Sought here is a crystal among 9 crystals that contain germanium with an effective electron mass of 0.25 mₑ, within 0.02 mₑ. Values come from GLLB-SC in GPAW 26.7.0, one candidate at a time. Before the calculations, each structure was relaxed with rev-vdW-DF2.

Earlier calculations give the band gap of each candidate:

| candidate | band gap (eV) |
|---|---|
| GeSn3O4 (C2/m) | 2.9 |
| Ge3PbSe2S2 (Imm2) | 0.7 |
| Ge8TeSe4S3 (Pm) | 1.3 |
| GeSnSeS (P2_1/m) | 1.3 |
| GeBi2Sb2Se7 (P-3m1) | 0.4 |
| Sc2Ge2S5 (P-3m1) | 1.6 |
| CdGe2I6 (P-3m1) | 2.8 |
| GeBi3SbSe7 (P3m1) | 0.6 |
| ScGe2SbS5 (P3m1) | 1.2 |

Among crystals that contain germanium, earlier results show that a larger band gap mostly goes with a larger effective electron mass, and the choice follows this.

Starting with CdGe2I6 gives 0.68 mₑ. Above target, so the search moves to a smaller band gap: Ge8TeSe4S3 at 1.3 eV gives 0.26 mₑ. The search ends here, after two runs: this crystal meets the target, 0.25 mₑ.